# Tuning the in-plane stress of AlGaPN (Pmc2_1) through the biaxial strain in the (001) plane

The aim is to find the biaxial strain in the (001) plane that brings the in-plane stress of AlGaPN (Pmc2_1) to -2.4 GPa within 0.2 GPa. We calculate this with SevenNet-l3i5 in SevenNet. We compute this quantity only at -1.5, -0.75, +0.75 and +1.5 %.

At -0.75 %, the calculation yields -1.1 GPa. Because more stretching needs more tensile stress and the present value is too high, we choose -1.5 % as the next setting. It gives -2.4 GPa. The result meets the tolerance, and no further runs are needed.